# Finding the biaxial strain in the (0001) plane that gives InAg (R-3m) a desired volume per atom

This section seeks the biaxial strain in the (0001) plane at which InAg (R-3m) attains a volume per atom of 20.26 Å³, to within 0.04 Å³, using PBEsol as implemented in VASP. Calculations are available only at 0, +1, +2 and +3 %, so the answer can be given only in terms of these settings.

The first run, at 0 %, gives 20.03 Å³. It is established that stretching a crystal usually gives it more volume. As the value found up to this point is too low, the search continued at +1 %, where the calculation gave 20.27 Å³. No further calculation is required, as this result already lies within the tolerance.